**Searching crystals of the Cu3Au type for a wanted transverse speed of sound**

Using PET-OMAD-S in UPET, candidates among 13 crystals of the Cu3Au type are calculated one by one until one has a transverse speed of sound within 0.08 km/s of 1.85 km/s.

The mean atomic mass of each candidate is already known:

```
candidate  mean atomic mass (u)
MgAg3                     86.98
NiMo3                     86.64
CaLa3                    114.20
AgMo3                     98.93
Ti3Al                     42.65
Ir3Ru                    169.43
AuPd3                    129.06
CdPt3                    174.41
ScPd3                     91.05
Pt3Sn                    175.99
SrPb3                    177.30
TaCo3                     89.44
AgPt3                    173.28
```

Earlier results for crystals of the Cu3Au type show that those with a higher mean atomic mass mostly have a lower transverse speed of sound. This guides the choice of the next candidate. First comes CdPt3. Its transverse speed of sound is 1.76 km/s. Below the target: a lower mean atomic mass is needed, and Ir3Ru, at 169.43 u, gives 3.60 km/s. That is too high, so a crystal with a higher mean atomic mass comes next: AgPt3, with a mean atomic mass of 173.28 u. It gives 1.85 km/s. Since this result meets the target within the tolerance, this crystal is the answer.